### Selecting among crystals that contain calcium by bulk modulus

The aim is to find, among 16 crystals that contain calcium, one whose bulk modulus equals 131.61 GPa within 4.00 GPa. Candidates are calculated one at a time with PET-OMat-S, using UPET. The following table lists the volume per atom of the candidates, taken from earlier calculations.

```
candidate     structure  volume per atom (Å³)
CaHfPN              R3m                  16.7
CaRh2O6           P-31m                  13.0
CaTiCo10         P6/mmm                  13.1
Ca4Sc2Mn2O11     P4/mmm                  12.4
CaCoF4             Cmmm                  14.2
Ca3Ag3SbP2          P-6                  22.0
SrCaRu2O6         Fm-3m                  12.3
CaMnF6            Fm-3m                  17.3
SrCaTi2O6         Fm-3m                  12.0
Ca2NbFeO6          Pmm2                  13.0
CaLi2          P6_3/mmc                  27.7
CaPtB2O6            R-3                  11.0
Ca2TiNiO6        P4/mmm                  11.1
CaLa3In4           I4mm                  30.4
Ca6SnBiN2         Fm-3m                  23.6
CaB6              Pm-3m                  10.2
```

The choice of candidates follows a trend from earlier results for crystals that contain calcium: a larger volume per atom mostly comes with a lower bulk modulus.

We start with CaMnF6, which gives 59.63 GPa. Being below the target, the result calls for a smaller volume per atom. The next candidate, CaB6 at 10.2 Å³, gives 133.93 GPa. This crystal meets the target, and no further candidates are examined.